# Finding a crystal with a given band gap among crystals of four elements

The question here is which of 14 crystals of four elements has a band gap of 1.56 eV, to within 0.10 eV. We calculate the band gap for one candidate at a time with LDA in GPAW 26.7.0. For the structures, we used geometries relaxed with r2SCAN.

The following table lists the candidates together with their mean atomic mass, known beforehand.

| candidate | mean atomic mass (u) |
|---|---|
| Ge2Bi2Te4S (Cm) | 123 |
| ScInBi2O6 (R3) | 67 |
| Si2GeSnO8 (P3m1) | 31 |
| GaIn2As2P (I-4m2) | 80 |
| InAu2BiO4 (P-3m1) | 98 |
| GaIn2AsP2 (Cc) | 73 |
| Li2YScS4 (C2/m) | 34 |
| KLaSn2O6 (P4/mmm) | 51 |
| LuAlGa2S6 (R3) | 53 |
| SrHfAl2O6 (P4/mmm) | 42 |
| InCu2BS4 (I-4) | 48 |
| KAs4BrO6 (P6/mmm) | 43 |
| SiGe2SnO8 (Cmmm) | 35 |
| Sc3AlIn3N7 (Cm) | 43 |

The choice is guided by earlier results for crystals of four elements, in which candidates with a higher mean atomic mass mostly have a smaller band gap.

Starting with Sc3AlIn3N7, the result is 1.22 eV. The value falls short of the target, which points to a lower mean atomic mass. The next candidate is Li2YScS4, with 34 u, giving 1.53 eV. This is the crystal in question, found after two runs.